We sought the biaxial strain in the (001) plane at which the density of AlIn2BN4 (I-4) reaches 6.141 g/cm³, within 0.009 g/cm³, using PBEsol calculations in VASP. Runs can be carried out only at -2, -1, 0, +1 and +2 %, with no intermediate settings.

Starting at 0 %, we obtain 6.042 g/cm³.

With the current value too low, the choice of the next setting follows from the fact that stretching a crystal usually lowers its density. Accordingly, -2 % is calculated next and yields 6.143 g/cm³. This agrees with the target of 6.141 g/cm³ within the tolerance, and the search therefore ends here.